Runs with r2SCAN in VASP 6.6.1 determine at which biaxial strain in its plane the mean nearest-neighbour distance of MgSnO2 (single layer) comes to 1.9938 Å, within 0.0007 Å. Results can be obtained for -2, -1, 0, +1 and +2 %, but not for intermediate or other settings.

At -2 %, the first run yields 2.0081 Å. With the value of the first run too high at the extreme setting, the search can proceed in one direction only. It continues with 0 %, giving 2.0000 Å. A linear estimate from the last two runs gives about +1.5 %. The closest setting available is +2 %, which yields 1.9938 Å. The result meets the target of 1.9938 Å within tolerance, so the search stops here, after three runs.